We searched for the pressure at which Al (fcc) had a Fermi velocity of 15.638 ×10⁵ m/s, allowing a deviation of 0.050 ×10⁵ m/s. All runs used r2SCAN in the unnamed plane-wave code. We restricted ourselves to 0, 5, 10, 15 and 20 GPa, because no calculations could be carried out at any other setting.

We began with a run at 0 GPa, which gave 15.301 ×10⁵ m/s. We had started at one end of the range, and the result there was already too low. Because no setting lay further out on that side, the search could only continue in the other direction. The next run used 5 GPa and returned 15.346 ×10⁵ m/s. The value moved toward the target but did not reach it. We went further to 10 GPa, which gave 15.608 ×10⁵ m/s. That met the target: at 10 GPa the value was 15.608 ×10⁵ m/s. We needed three runs in total to reach 15.638 ×10⁵ m/s.